Here the goal is a transverse speed of sound of 5.218 km/s, to within 0.100 km/s, and the candidates are 12 elemental crystals. Using rVV10 in VASP, we calculate them one at a time.

The mean nearest-neighbour distance of every candidate is known from previous calculations. Here they are:

| candidate | mean nearest-neighbour distance (Å) |
|---|---|
| Al (fcc) | 2.85 |
| Cu (fcc) | 2.58 |
| Ag (fcc) | 2.95 |
| Re (fcc) | 2.79 |
| Pt (fcc) | 2.84 |
| Tc (fcc) | 2.76 |
| C (diamond) | 1.55 |
| Sn (diamond) | 2.90 |
| Au (fcc) | 2.98 |
| Pd (fcc) | 2.81 |
| Si (diamond) | 2.38 |
| Ni (fcc) | 2.50 |

Previous results give us a rule of thumb for elemental crystals. When their mean nearest-neighbour distance is larger, their transverse speed of sound is mostly lower, and this guides the choice. We start with Tc, which comes out at 3.466 km/s. That falls short of the target, which points to a smaller mean nearest-neighbour distance. The choice is Ni, with a mean nearest-neighbour distance of 2.50 Å, and it comes out at 3.199 km/s. Contrary to the rule of thumb, Ni takes us further from the target. The mean nearest-neighbour distance is clearly not the whole story, but the search continues. Since the value falls short, we look for a smaller mean nearest-neighbour distance and choose Si, with 2.38 Å. Its result is 5.273 km/s. That matches the target of 5.218 km/s, so this crystal is the one the search was after.